### Screening films that contain lead for a chosen value of the ionisation energy

This section seeks, among 10 films that contain lead, one whose ionisation energy is 4.2 eV within 0.1 eV. Each candidate is calculated in turn with PBE in PySCF.

The table below lists the band gap of each candidate, taken from earlier calculations.

\begin{tabular}{lrrr}
\hline
candidate & crystal structure & film & band gap (eV) \\
\hline
Pb5SeS4(100) & C2/m & 6.2 Å & 0.73 \\
SnPbTeS(11-20) & R3m & 4.4 Å & 1.29 \\
Pb3Te2Se(11-20) & P-3m1 & 9.1 Å & 0.92 \\
Pb2SeS(11-20) & R-3m & 8.6 Å & 1.23 \\
SnPb2S3(010) & P2\_1/m & 6.3 Å & 0.59 \\
PbS(110) & rock salt & 10.6 Å & 0.00 \\
Pb2TeSe(11-20) & R-3m & 4.5 Å & 1.35 \\
PbSe(110) & rock salt & 8.8 Å & 1.12 \\
SiGe2Pb(11-20) & R3m & 4.2 Å & 0.44 \\
SnPb4Se5(100) & I4/mmm & 4.4 Å & 1.39 \\
\hline
\end{tabular}

The choice of the next candidate draws on earlier results for films that contain lead: there, a larger band gap mostly accompanies a higher ionisation energy.

A first calculation for Pb2SeS(11-20) yields 4.7 eV. Too high a result points to a smaller band gap, and PbS(110), at 0.00 eV, is calculated next, yielding 4.2 eV. This crystal is therefore the one that was sought.